# Exercise: the biaxial strain in the (001) plane that gives Hf2Ti3NbN6 (C2/m) a chosen strain normal to the plane

The strain normal to the plane of Hf2Ti3NbN6 (C2/m) is to reach -1.1 %, within 0.1 %, by a suitable choice of biaxial strain in the (001) plane. Calculations with r2SCAN in VASP 6.6.1 find it. We may compute the crystal at -2, -1, +1 and +2 % and at no other setting.

Run 1, at -2 %, gives 1.2 %. Because a crystal that is stretched in a plane usually gets thinner across it, a result that is too high calls for -1 % next. It gives 0.6 %.

The last two runs, joined by a straight line, meet the target at about +1.8 %. At +2 %, the nearest setting, the result is -1.0 %. Close enough to -1.1 %, within the tolerance. Done.